At what share of Li replaced by Ag does Li6AlCu (P-6m2) have a lattice parameter c of 4.611 Å, within 0.006 Å? Calculations with PET-OMAD-S in UPET answer this. The data cover the settings 0, 5.56, 8.33 and 16.67 % and no others.

A first calculation at 16.67 % returns 4.526 Å.

Too low a value at the very first setting, which lies at one end of the range, leaves settings on one side only. Of these, 5.56 % is tried next and gives 4.607 Å.

With that, the result lies within the tolerance, and the search stops after two runs.